Exercise: at which biaxial strain in the (0001) plane does the mean nearest-neighbour distance of CaZnCdO3 (P3m1) reach 2.0602 Å, within 0.0010 Å? We answer this with PBEsol calculations in VASP. Consider only -4.5, -3, -1.5 and 0 %, since runs at any other setting are not possible here.

A first calculation at -1.5 % gives 2.0760 Å. The value so far is too high. Since stretching a crystal usually moves its atoms apart, the next setting is -4.5 %. It gives 2.0598 Å. The value is accepted. In total, two runs were made.